Target: a volume per atom of 26.03 Å³ ± 0.10 Å³ for NbPtTe4 (P2/m). Setting varied: pressure. Method: r2SCAN+D3(BJ) in VASP. Runs are available only at 0, 1.5, 3 and 4.5 GPa.

Run 1 at 0 GPa: 27.04 Å³. The current value is too high, and pressure lowers the volume per atom. This points to 3 GPa as the next setting. It gives 25.34 Å³.

From the last two runs, a straight line places the target at roughly 1.8 GPa, so the nearest available setting, 1.5 GPa, is run next and gives 26.06 Å³. The value falls inside the tolerance, and the search ends here.

The complete set of runs, in the order they were made, appears in the table below.

| pressure (GPa) | volume per atom (Å³) |
|---|---|
| 0 | 27.04 |
| 3 | 25.34 |
| 1.5 | 26.06 |